We calculate the density of 11 crystals of space group P4/mmm one by one with PBE in CP2K 2026.2 until one reaches 6.06 g/cm³ within 0.30 g/cm³. We start from the known mean atomic mass of the candidates, listed below.

| candidate | mean atomic mass (u) |
|---|---|
| Ni3PtSi4 | 60.44 |
| GaBi | 139.35 |
| YAlIn2 | 86.38 |
| CaCdO2 | 46.12 |
| Sr2HfTiO6 | 49.76 |
| Ti4Au3Ir | 121.82 |
| Al5NiW2 | 70.16 |
| Ca2CuSbO4 | 41.18 |
| NbSnPb2O6 | 72.20 |
| AgAu | 152.42 |
| Ti4Pd3Ir | 87.87 |

Among crystals of space group P4/mmm, a higher mean atomic mass mostly goes with a higher density, according to earlier results. The search uses this to pick the next candidate. We calculate Ti4Au3Ir first and obtain 12.08 g/cm³. We continue with Ca2CuSbO4, whose mean atomic mass is lower at 41.18 u, because the last result is too high. This yields 4.78 g/cm³. A straight line through the last two results puts the target at a mean atomic mass of about 55.32 u. Of the remaining candidates, Ni3PtSi4 comes closest, with 60.44 u, and gives 8.23 g/cm³. The last two results, joined by a straight line, point to a mean atomic mass of about 48.33 u. Among the candidates left, Sr2HfTiO6 with 49.76 u is nearest, and its result is 6.27 g/cm³. This crystal meets the target of 6.06 g/cm³, and the search stops.